Finding a crystal with a given mean nearest-neighbour distance among crystals that contain ruthenium

In this example we search 14 crystals that contain ruthenium for a mean nearest-neighbour distance of 2.645 Å, allowing 0.020 Å, and we calculate the mean nearest-neighbour distance of one candidate at a time with PET-MAD-S 1.6 in UPET.

We already know the mean atomic mass of all the candidates, and it is given in the following table.

```
candidate	mean atomic mass (u)
CoIrRu2Si8 (R3m)	56
HfRuN2 (P-6m2)	77
Ru4Si3Ge (R3)	70
BaRuO3 (P6_3/mmc)	57
TiAlRhRu (P4mm)	70
ZrRuSi (P-62m)	73
Al2Ru (antifluorite)	52
Ga2Ru (P4/mmm)	80
Sr2RuO4 (I4/mmm)	49
NbAlRu (Amm2)	74
RuSi (P2_13)	65
RhRu3 (P-6m2)	102
RuSiGe (P4/nmm)	67
Al2PtRu (P4/mmm)	88
```

Earlier results for crystals that contain ruthenium show that those with a higher mean atomic mass mostly have a larger mean nearest-neighbour distance, and this guides our choice among the candidates.

The first candidate is CoIrRu2Si8, and the calculation gives a mean nearest-neighbour distance of 2.383 Å. Since the value is too low, the search turns to a higher mean atomic mass, choosing HfRuN2 (77 u). It gives 2.202 Å. The result for HfRuN2 moved away from the target, against the rule of thumb, so the mean atomic mass is evidently not all that counts. We nevertheless continue the search. To raise the result, a candidate with a higher mean atomic mass is selected: RhRu3 (102 u), giving 2.643 Å. This crystal thus meets the target of 2.645 Å within the tolerance, and the search is complete after three runs.